## Search over biaxial strain in the (0001) plane for a target volume per atom in AlGaAsN (P3m1)

For AlGaAsN (P3m1), we vary the biaxial strain in the (0001) plane until the volume per atom matches 16.255 Å³ within 0.040 Å³. All runs use PBEsol in VASP. The available settings are limited to -1.6, -0.8, 0, +0.8 and +1.6 %.

We start at -0.8 % and obtain 15.876 Å³. We know that stretching a crystal usually gives it more volume. As the present value is too low, the search continues with 0 % and obtains 16.057 Å³. A linear estimate from the last two runs places the target near +0.88 %. We run the closest available setting, +0.8 %, and obtain 16.240 Å³. The result meets the target of 16.255 Å³ within the tolerance, so the search stops after three runs.

The table that follows gives each run described above, in chronological order.

```json
[
  {"strain (%)": -0.8, "volume per atom (Å³)": 15.876},
  {"strain (%)": 0, "volume per atom (Å³)": 16.057},
  {"strain (%)": 0.8, "volume per atom (Å³)": 16.240}
]
```